For AlGaIn2As2P2 (Pm), we look for the biaxial strain in the (010) plane that gives a density of 4.415 g/cm³ within 0.010 g/cm³, using PBE calculations in VASP. The setup permits runs at 0, +1.2, +2.4 and +3.6 %. No intermediate or further settings enter the calculation.

The first run, at 0 %, gives 4.487 g/cm³.

So far the value is too high. We know that stretching a crystal usually lowers its density. The next run therefore uses +2.4 % and returns 4.337 g/cm³.

A linear estimate from the last two runs places the target near +1.2 %. We run at +1.2 %, the closest setting available, and obtain 4.413 g/cm³.

The run at +1.2 % yields 4.413 g/cm³, which lies within the tolerance. The search ends after three runs.

The table that follows gives the complete list of runs, ordered as we perform them.

```
strain (%),density (g/cm³)
0,4.487
2.4,4.337
1.2,4.413
```